**Finding the biaxial strain in the (110) plane that gives AlP (zinc blende) a chosen volume per atom**

We want the biaxial strain in the (110) plane at which AlP (zinc blende) has a volume per atom of 21.53 Å³, within 0.05 Å³. To find it, runs are made with GFN1-xTB in tblite. Runs are possible at -1.2, 0, +1.2 and +2.4 % and at no other settings.

At +1.2 %, the starting point, the result is 21.87 Å³.

The current value is too high. It is known that stretching a crystal usually gives it more volume, so the appropriate next step is −1.2 %, for which the value is 21.16 Å³.

A linear estimate from the last two runs puts the target at roughly +0.1 %. We therefore run at 0 %, the closest available setting, and obtain 21.50 Å³.

That is close enough to the target to count, and the search ends here.

Below, the runs just described are listed in the order in which they took place.

```
strain (%)  volume per atom (Å³)
1.2                        21.87
−1.2                       21.16
0                          21.50
```